For CdHgS2 (P3m1), I searched for the biaxial strain in the (10-10) plane that brings the mean nearest-neighbour distance to 2.556 Å ± 0.001 Å. All runs used PBE in GPAW 26.7.0. Calculations can be carried out at -3.6, -2.4, -1.2 and 0 % and at no other setting.

I began with a run at 0 %, which gave 2.576 Å. The value so far is too high. Since stretching a crystal usually moves its atoms apart, I moved to -1.2 %, which gave 2.566 Å.

From a straight line through the last two runs I expected the target near -2.4 %. The run at -2.4 %, the nearest setting, gave 2.556 Å. The result lies within the tolerance of the target, so no further runs are needed.